The task: find, among 8 crystals of space group R-3m that contain carbon, a crystal whose Fermi velocity is 7.91 ×10⁵ m/s, within 0.10 ×10⁵ m/s. Each candidate gets its own r2SCAN calculation in VASP. All structures here are relaxed beforehand with LDA. Our starting point is the mean atomic mass of each candidate, listed below.

```
candidate  mean atomic mass (u)
Fe2CO                        35
Hf2AsC                      111
V2CO                         32
Hf2BC                        95
PbC                         110
Ti2CN                        30
Hf2PC                       100
Hf2CN                        96
```

Earlier results on crystals of space group R-3m that contain carbon point to a trend: where the mean atomic mass is higher, the Fermi velocity is mostly higher. This trend guides the choice.

For Hf2PC, our first candidate, the Fermi velocity is 7.53 ×10⁵ m/s. That is too low, so we turn to a crystal with a higher mean atomic mass: PbC, with 110 u. It gives 7.96 ×10⁵ m/s. With 7.96 ×10⁵ m/s, PbC lies within the tolerance, and we stop.